# Setting the lattice parameter a of AlN (wurtzite) by varying the share of Al replaced by In

At which share of Al replaced by In does the lattice parameter a of AlN (wurtzite) reach 3.0934 Å, within 0.0200 Å? Runs with PET-MAD-S 1.6 in UPET answer this. The choice is limited to 0, 25, 50, 75 and 100 %, since calculations are possible at these settings and at no others.

The first run, at 100 %, gives 3.5460 Å. The first run used the setting at one end of the range, and its result was too high. Only settings on one side remain, so the next run used 50 %, which gave 3.3039 Å.

A straight line through the last two runs reaches the target at about 7 %. The nearest available setting, 0 %, gives 3.1058 Å. Since the result is within the tolerance, the search ends.